Among 14 crystals of four elements, the search looks for one with a band gap of 3.45 eV (within 0.20 eV). Each candidate is calculated separately with G0W0@PBE in VASP. The geometries were not relaxed with the method used for the values here, but with PBEsol. The following table shows the mean atomic mass of all candidates, known in advance.

```json
[
  {"candidate": "YScAl2O6 (P-3m1)", "mean atomic mass (u)": 28},
  {"candidate": "TiSi2SnO8 (P3)", "mean atomic mass (u)": 29},
  {"candidate": "SiGe2SnO8 (C2)", "mean atomic mass (u)": 35},
  {"candidate": "YScGaN3 (I4mm)", "mean atomic mass (u)": 41},
  {"candidate": "Al6SbAs4P (Cm)", "mean atomic mass (u)": 51},
  {"candidate": "LaScAl2O6 (R3)", "mean atomic mass (u)": 33},
  {"candidate": "Li2TaNbO6 (I4mm)", "mean atomic mass (u)": 38},
  {"candidate": "SrHfAl2O6 (P4/mmm)", "mean atomic mass (u)": 42},
  {"candidate": "Zr2SiGeO8 (I-4)", "mean atomic mass (u)": 34},
  {"candidate": "GaBPN (P3m1)", "mean atomic mass (u)": 31},
  {"candidate": "Mg2CdHg3O6 (C2/m)", "mean atomic mass (u)": 72},
  {"candidate": "Al3In3As2P4 (Cm)", "mean atomic mass (u)": 58},
  {"candidate": "RbYTiO4 (I4mm)", "mean atomic mass (u)": 41},
  {"candidate": "ZnAl2SnN4 (Pm)", "mean atomic mass (u)": 37}
]
```

Within crystals of four elements, previous results show an opposite trend between the two properties: as the mean atomic mass increases, the band gap mostly decreases. The next candidate is chosen with this in mind.

For the first candidate, Al3In3As2P4, the calculation gives 2.00 eV. The last result is too low, so a crystal with a lower mean atomic mass is next: Al6SbAs4P, whose mean atomic mass is 51 u. It gives 1.79 eV. With Al6SbAs4P, the result went the wrong way. This shows that the mean atomic mass is not the only factor, and the search continues from here. To bring the result up, the search picks a crystal with a lower mean atomic mass: YScGaN3 (41 u). It gives 1.33 eV. YScGaN3 did not follow the rule of thumb: its result lies further from the target. The mean atomic mass is therefore not all that matters. The search goes on. To bring the result up, the search picks a crystal with a lower mean atomic mass: YScAl2O6 (28 u). It gives 5.81 eV. A linear estimate from the last two results places the target near a mean atomic mass of 35 u. The closest remaining candidate is SiGe2SnO8, at 35 u. It gives 5.46 eV. That is above the target. The next candidate therefore has a higher mean atomic mass: Li2TaNbO6, at 38 u, which gives 3.58 eV. This is the crystal that was looked for, found after six runs.